On the biaxial strain in the (001) plane required for a given mean nearest-neighbour distance in Pt2Ru3 (I4/mmm)

At which biaxial strain in the (001) plane does the mean nearest-neighbour distance of Pt2Ru3 (I4/mmm) reach 2.7100 Å, within 0.0010 Å? This was determined by PBE calculations in VASP. Runs can be carried out at -0.8, 0, +0.8 and +1.6 % and at no other settings.

The first run, at 0 %, gives 2.6968 Å. So far the value is too low. It is known that stretching a crystal usually moves its atoms apart. The search therefore continues with +1.6 %, and the result is 2.7101 Å. This agrees with the target of 2.7100 Å within the tolerance, and the search ends after two runs.